Using VASP 6.6.1 with PBEsol, we search for the biaxial strain in the (001) plane at which the density of MgCd3Se2S2 (Cm) comes to 4.72 g/cm³ within 0.01 g/cm³. Runs can be carried out at -3, -2, -1 and 0 % but not in between or beyond these settings.

A first calculation at 0 % yields 4.68 g/cm³.

It is well established that stretching a crystal usually lowers its density. With the current value too low, the sensible next choice is -1 %, and it yields 4.71 g/cm³.

This run meets the target. At -1 % we obtain 4.71 g/cm³, and the search ends after two runs.